Which of 11 crystals of two elements has a mean nearest-neighbour distance of 1.949 Å, within 0.030 Å? We calculate the mean nearest-neighbour distance for one candidate at a time with r2SCAN in VASP.

The following table gives the known mean atomic mass for each candidate.

```
candidate   structure  mean atomic mass (u)
ZrHf        CsCl type                   135
GaN          wurtzite                    42
CaAg3      Cu3Au type                    91
NbAl2        fluorite                    49
Cu2Pt          P2_1/m                   107
Zr2Al        P6_3/mmc                    70
Ti3Se4           C2/m                    66
ScCo5          P6/mmm                    57
V2Cl             C222                    46
Y2O3             Pccn                    45
Ge7Sn            Amm2                    78
```

Within crystals of two elements, earlier results show that the mean nearest-neighbour distance is mostly larger when the mean atomic mass is higher. Candidates are chosen with this in mind.

The search begins with ZrHf, which gives 3.079 Å.

The value is too high. GaN, with a lower mean atomic mass of 42 u, comes next and gives 1.949 Å.

The result matches the target of 1.949 Å, so this is the crystal sought. The search ends after two runs.